This search looked for the pressure that brought the minimum direct gap of NbBiO4 (I-4m2) to 1.895 eV, with a tolerance of 0.010 eV, using PBE in Quantum ESPRESSO. The set of settings at which runs could be made was restricted to 0, 5, 10, 15 and 20 GPa.

The first run, at 0 GPa, gave 1.982 eV. A value that was too high came from the first run, which had used the setting at the end of the range. The search therefore continued with 5 GPa on the only side left, and this run gave 1.902 eV. This was within the tolerance of the target, and the search ended after two runs.